# Search over biaxial strain in the (001) plane for a chosen volume per atom of Sb4Se3S3 (Pm)

For Sb4Se3S3 (Pm) I look for the biaxial strain in the (001) plane that brings the volume per atom to 24.53 Å³, give or take 0.05 Å³, using PBE+D3(BJ) in VASP. The settings available to me are -1.2, 0, +1.2 and +2.4 %, and no others.

I start at 0 %, which gives 24.84 Å³.

The last result is too high, and stretching a crystal usually gives it more volume. I therefore chose −1.2 % as the next setting. Result: 24.54 Å³. The result matches the target of 24.53 Å³ closely enough, so I end the search.